Here the goal is a density of 16.2 g/cm³ for CoNi3 (Cu3Au type), to within 0.3 g/cm³, by adjusting the share of Ni replaced by Pt. I did the calculations with HSE06 in the unnamed plane-wave code. Runs are only possible at 0, 66.7, 83.3 and 100 %, so I'll stick to those.

First I tried 83.3 %. That gives 16.8 g/cm³. That is too high, and one run doesn't tell me which way to go, so I made a second run at 100 %. It gives 18.3 g/cm³. Wrong direction. Going to 0 %, on the other side, gives 8.8 g/cm³. The target falls between 0 % and 83.3 %. At 66.7 %, between them, I get 15.4 g/cm³. So the search ends without a match. The neighbours 66.7 % and 83.3 % straddle 16.2 g/cm³, and neither is close enough. I would report 83.3 %, which gave 16.8 g/cm³, and note that a linear estimate places the target near 76 %.